We seek the pressure at which W (bcc) attains a mean nearest-neighbour distance of 2.706 Å to within 0.003 Å, determining it through PBE calculations in ABINIT 10.8.3. Calculations are available only at 0, 5, 10 and 20 GPa, so the answer has to be drawn from these settings.

At 0 GPa, the initial calculation yields 2.759 Å. The result so far was too high, and since pressure usually brings the atoms closer together, the next run used 10 GPa, which gave 2.731 Å. A straight line through the last two runs reaches the target at about 18.9 GPa, and the nearest available setting, 20 GPa, gives 2.706 Å. This lies within the tolerance, and the search ended there.